**Steering the strain normal to the plane of HfRhGe (P-62m) with the biaxial strain in the (0001) plane**

This search looks for the biaxial strain in the (0001) plane that gives HfRhGe (P-62m) a strain normal to the plane of -1.757 %, within 0.300 %. Each run is a calculation with SevenNet-0 in SevenNet. The calculations could be run only at -2, -1, +1 and +2 %.

We start at +2 %. The result is -3.383 %. So far the value is too low. Physics tells us that a crystal that is stretched in a plane usually gets thinner across it. That points the search toward -1 %. The run there gives 1.565 %. A straight line through the last two runs reaches the target at about +1.0 %. The nearest available setting is +1 %, which gives -1.714 %. The value falls within the tolerance. With three runs, the search is complete.